This entry seeks the biaxial strain in the (0001) plane at which MgZn3S4 (P3m1) has a maximum zone-centre phonon frequency without LO shift of 388.3 cm⁻¹. A deviation of 0.9 cm⁻¹ is accepted. The runs use PBEsol in GPAW 26.7.0. The permitted settings are 0, +1, +2 and +3 %. Runs at other settings are not possible.

Run one is at +3 %. It gives 370.0 cm⁻¹. The first setting tried was the outermost one available. The value it produced was too low. Only one direction is left open. The next run uses +1 % and returns 382.0 cm⁻¹. A linear estimate from the last two runs puts the target near −0.1 %. The run is made at 0 %, the closest setting. The result is 388.7 cm⁻¹. This is close enough to the target. No further runs are needed.